The aim is to find which of 11 crystals of space group P4/mmm has a basal-plane phonon-limited resistivity at 300 K of 13.3 μΩ cm to within 0.8 μΩ cm. Candidates are taken one at a time and calculated with r2SCAN in the unnamed plane-wave code. The candidates and their Drude plasma energy, as known from earlier calculations, are these:

```json
[
  {"candidate": "AlCu3", "Drude plasma energy (eV)": 8.94},
  {"candidate": "TaMo5", "Drude plasma energy (eV)": 7.25},
  {"candidate": "Al3Co2Ag", "Drude plasma energy (eV)": 4.25},
  {"candidate": "Al3CuRu2", "Drude plasma energy (eV)": 5.25},
  {"candidate": "NbVMo2", "Drude plasma energy (eV)": 7.95},
  {"candidate": "Nb3In", "Drude plasma energy (eV)": 3.87},
  {"candidate": "In4NiCu", "Drude plasma energy (eV)": 7.53},
  {"candidate": "Ti2NiW", "Drude plasma energy (eV)": 4.89},
  {"candidate": "HfNbGe2", "Drude plasma energy (eV)": 4.36},
  {"candidate": "NbMo5", "Drude plasma energy (eV)": 7.62},
  {"candidate": "Ti2AlW", "Drude plasma energy (eV)": 4.12}
]
```

In crystals of space group P4/mmm, as earlier results show, the basal-plane phonon-limited resistivity at 300 K mostly decreases as the Drude plasma energy becomes higher. This served as our guide in the search.

Our first candidate, In4NiCu, gives a basal-plane phonon-limited resistivity at 300 K of 5.1 μΩ cm.

Since the value is too low, the next choice is Al3CuRu2, with a lower Drude plasma energy of 5.25 eV. Its result is 6.5 μΩ cm.

The result is below the target. We therefore pick HfNbGe2, whose Drude plasma energy is lower at 4.36 eV, and obtain 67.0 μΩ cm.

A linear estimate from the last two results gives a Drude plasma energy of about 5.15 eV. The closest remaining candidate is Ti2NiW, at 4.89 eV. It gives 22.0 μΩ cm.

After four runs, the search ends without a match. The results so far and the rule that guided the search both point to a wanted crystal with a Drude plasma energy between 4.89 eV and 5.25 eV, but none of the candidates not yet tried falls in that range. The closest result was that of Al3CuRu2, at 6.5 μΩ cm.